## How biaxial strain in the (0001) plane controls the volume per atom of WSeS (P-6m2)

We look for the biaxial strain in the (0001) plane that gives WSeS (P-6m2) a volume per atom of 19.147 Å³, to within 0.050 Å³. Each run is a PBE+D3(BJ) calculation in GPAW. The choice of settings is fixed. Calculations can be done at -1, 0, +1 and +2 %, and at no other values.

First try: +1 %. This gives 18.856 Å³.

We know that stretching a crystal usually gives it more volume. The current value is too low. This points to +2 % as the next setting. The result is 19.166 Å³. That is close enough to 19.147 Å³. The search stops after two runs.